**Finding the biaxial strain in the (110) plane that gives CuPd (CsCl type) its wanted density**

Which biaxial strain in the (110) plane gives CuPd (CsCl type) a density of 10.49 g/cm³, within 0.03 g/cm³, is the question here, and calculations with PBE in SIESTA settle it. Only the settings -1.5, 0, +1.5 and +3 % enter the calculations, so the answer must come from among them.

A first run at 0 % returns 10.30 g/cm³. The current result is too low, and stretching a crystal usually lowers its density. The next run therefore uses −1.5 % and yields 10.49 g/cm³. The value now falls within the tolerance, which ends the search after two runs.